Finding the isotropic strain that gives NaI (rock salt) a chosen band gap

The aim is to find the isotropic strain at which NaI (rock salt) has a band gap of 3.42 eV, within 0.02 eV. The runs were made with PBEsol in the unnamed plane-wave code. For this question the available settings are -2.5, -1.5, -0.5, 0 and +2.5 %. No other values can be computed.

Starting at -2.5 %, the calculation gives 3.81 eV. The search began at the edge of the available settings, where the result came out too high. This leaves one direction open, and the run with -1.5 % gives 3.72 eV. A linear estimate from the last two results places the target near +1.83 %, so the next run is at +2.5 %, the closest setting. It gives 3.41 eV. Since this falls within the tolerance, the search is complete after three runs.